I want the biaxial strain in its plane at which AgBiPCl (single layer) has a band gap of 0.79 eV, to within 0.02 eV. The runs are rSCAN calculations in VASP. Runs are possible at -1, 0, +1 and +2 % only, so I have to work with those points.

I start at +2 %, which gives 0.84 eV. The first run already sat at an end of the available settings and gave a value that is too high. Only one direction is left to try. I took +1 %, which gives 0.78 eV. This is close enough to 0.79 eV, and the search ends. Interpolated between the runs, the value would be exactly 0.79 eV at roughly +1.17 %.